The question here is at which share of Sn replaced by C the lattice parameter a of Sn (diamond) reaches 6.21 Å, within 0.10 Å. Calculations with vdW-DF-cx in VASP are used to answer it. Within this work, runs are possible at 0, 12.5, 50, 87.5 and 100 % and at no other settings.

Starting at 100 %, the calculation gives 3.57 Å.

Because the opening run already used the outermost setting and came out too low, the search could move in one direction only. The next run used 50 %, with the result 5.06 Å.

From a straight line through the last two points, about 11 % should reach the target. Running at the nearest setting, 12.5 %, gives 6.19 Å.

With this value inside the tolerance, the search is complete after three runs.